Calculations with r2SCAN+D3(BJ)-ATM in the unnamed code are used to establish the pressure that gives MgSiAs2 (I-42d) a lattice parameter c of 10.55 Å, to within 0.01 Å. The available settings are restricted to 0, 0.5, 1 and 2 GPa.

A first calculation is made at 0 GPa, with the result 10.63 Å.

So far the value is too high. It is known that pressure usually shortens the lattice parameters, and the search is therefore moved to 1 GPa, where 10.55 Å results.

The result agrees with the target, 10.55 Å, to within the tolerance. The search is therefore stopped.